# Adjusting the pressure to give Cs2InAuBr6 (Fm-3m) a chosen mean nearest-neighbour distance

Here I looked for the pressure that gives Cs2InAuBr6 (Fm-3m) a mean nearest-neighbour distance of 2.991 Å, allowing a deviation of 0.003 Å. All runs used PET-OMat-S in UPET. One thing to be aware of is that the setting cannot be varied freely. Runs are possible at 0, 0.5, 1 and 2 GPa and at no other values.

Starting at 1 GPa, the value is 2.976 Å. The current result is too low, and pressure usually brings the atoms closer together. Putting those two together, the next setting to try was 0 GPa. It gave 3.008 Å. The last two points, joined by a straight line, hit the target at about 0.53 GPa. The nearest setting to that is 0.5 GPa, which comes out at 2.991 Å. That is within the tolerance, so the search stops here.